At which thickness of a film with (001) faces does the mean nearest-neighbour distance of YP (rock salt) reach 2.7895 Å, within 0.0005 Å? This is determined by calculations with PET-OMat-S in UPET. No settings other than 8.4, 11.2, 14 and 16.8 Å were considered in the calculations.

First, a run at 14 Å is performed, giving 2.7966 Å. The result lies above the target. To find the direction, a second run is performed at 8.4 Å, which yields 2.7898 Å. The target of 2.7895 Å is met at 8.4 Å, with 2.7898 Å, after two runs.